**Target mean nearest-neighbour distance of ZrHf (WC type): determination of the biaxial strain in the (0001) plane**

At which biaxial strain in the (0001) plane does the mean nearest-neighbour distance of ZrHf (WC type) reach 3.1240 Å, within 0.0007 Å? Calculations with PBEsol in VASP answer this. Calculations are available only at -1, 0, +1 and +2 %.

First run: +1 %, with 3.1186 Å.

Since the result is too low and the direction is not yet known, a second run at 0 % follows, giving 3.1236 Å.

The result is within the tolerance, so the search stops here, after two runs.